## Search for the biaxial strain in the (0001) plane that gives VMoS4 (P-6m2) a target density

The search concerns VMoS4 (P-6m2): which biaxial strain in the (0001) plane gives a density of 4.48 g/cm³, within 0.01 g/cm³? It is carried out with PBE+D3(BJ) in GPAW. No settings other than -0.5, 0, +0.5 and +1 % are available for runs.

A first run at -0.5 % gives 4.55 g/cm³. So far the result is too high. It is known that stretching a crystal usually lowers its density. The next setting was therefore +0.5 %, which gave 4.48 g/cm³. This is within the tolerance of the target, and the search ends.